To find the biaxial strain in its plane that brings the mean nearest-neighbour distance of NiRuCl6 (single layer) to 2.2626 Å within 0.0007 Å, a series of LDA calculations was run in SIESTA. Calculations are, however, available only at -1, -0.5, 0, +0.5 and +1 %, so the answer must be drawn from these settings alone.

At 0 %, the calculation yields 2.2590 Å. Because stretching a crystal usually moves its atoms apart, a value that is too low indicates which side of the range to explore. The next run, at +1 %, yields 2.2663 Å. A linear estimate from the last two points places the target near +0.49 %, so the next run is at +0.5 %, the closest setting available. It gives 2.2629 Å. The target of 2.2626 Å is thereby met to within the tolerance, and the search stops here.